Which of 12 crystals of space group R3m has a minimum direct gap of 3.010 eV, to within 0.100 eV? To find out, the minimum direct gap is calculated for one candidate at a time with G0W0@PBE in VASP. The crystal structures had already been relaxed with PBE before these calculations were made.

What we do know beforehand is the mean atomic mass of every candidate, as follows.

```
candidate	mean atomic mass (u)
CaTiO3	27.19
Ti2AlNi2P	45.18
NaSbSeS	63.95
Ti2AlPt2P	90.64
InAlSb2	96.33
MgGeSeS	51.99
Ti2AlPd2P	61.09
Ga4As3P	66.83
Al2AsP	39.96
B2PN	16.65
RbTaO3	62.88
LiBS2	20.47
```

Earlier results for crystals of space group R3m show that those with a higher mean atomic mass mostly have a smaller minimum direct gap, which helps to guide the choice.

First up is InAlSb2: its minimum direct gap comes out at 0.787 eV.

Too low, so we turn to a lower mean atomic mass, choosing MgGeSeS (51.99 u), which gives 1.622 eV.

That is too low, so the next candidate should have a lower mean atomic mass: CaTiO3, with 27.19 u. It gives 4.744 eV.

Joining the last two results with a straight line gives a mean atomic mass of about 40.96 u for the target, and among the remaining crystals Al2AsP (39.96 u) lies nearest. Its result is 2.987 eV.

Al2AsP, at 2.987 eV, meets the target, which brings the search to an end after four runs.